**Search among crystals that contain fluorine for a given effective hole mass**

An effective hole mass of 0.90 mₑ, with a tolerance of 0.10 mₑ, is to be found among 9 crystals that contain fluorine. Each candidate is calculated separately with PBEsol in VASP 6.6.1.

Earlier calculations provide minimum direct gap for all candidates, as summarised below.

| candidate | structure | minimum direct gap (eV) |
|---|---|---|
| TlHClF | Ima2 | 2.70 |
| SrSnF4 | R-3m | 3.88 |
| HfGaN2F | P-6m2 | 1.56 |
| BaSrCu2S2F2 | P4mm | 1.66 |
| SrZnPF | P4/nmm | 0.80 |
| La2Sc2N3F3 | Pm | 2.01 |
| CaPbF4 | R-3m | 4.85 |
| CsBe2BO3F2 | R32 | 6.09 |
| BiF3 | ReO3 type | 2.96 |

Since earlier results for crystals that contain fluorine show that a larger effective hole mass is mostly found together with a larger minimum direct gap, the candidates were chosen accordingly. Starting with HfGaN2F, a value of 0.26 mₑ is found. As the result is below the target, La2Sc2N3F3 was chosen next for its larger minimum direct gap (2.01 eV). This gives 1.43 mₑ. Taking the last two results as a straight line, the target corresponds to a minimum direct gap of roughly 1.81 eV. BaSrCu2S2F2 (1.66 eV) is the nearest remaining candidate, and 0.86 mₑ is obtained for it. The search therefore stops here, since this is the crystal that was sought.